Searching among crystals that contain zinc for a chosen effective electron mass

Which of 9 crystals that contain zinc reaches an effective electron mass of 0.4 mₑ, within 0.1 mₑ? We compute candidates one by one using PBE+D3 in VASP. The structures come from an earlier relaxation with PBEsol, a different method from the one used here.

For each candidate, the band gap is already known from earlier calculations. The table collects these values.

| candidate | structure | band gap (eV) |
|---|---|---|
| Zn3CdSe4O12 | P-1 | 3.5 |
| Zn2SeS | R3m | 1.6 |
| ZnBe6CdO8 | Imm2 | 2.9 |
| ZnSiN2 | R-3m | 2.3 |
| ZnCdSe2O6 | P2_1/c | 3.4 |
| ZnIn4CdO8 | F-43m | 1.2 |
| ZnCd3Se4O12 | P-1 | 3.3 |
| MgZnHgTe3 | P3m1 | 0.4 |
| Zn2CdHgS4 | Cm | 0.9 |

The choice follows a trend from earlier results: in crystals that contain zinc, the band gap and effective electron mass mostly rise together, so a larger band gap points to a larger effective electron mass.

1. First candidate: ZnIn4CdO8. Its effective electron mass comes out at 0.2 mₑ.
2. Too low. We pick ZnSiN2 with a larger band gap of 2.3 eV and obtain 0.4 mₑ.

This crystal is the one the search looks for, so it stops here.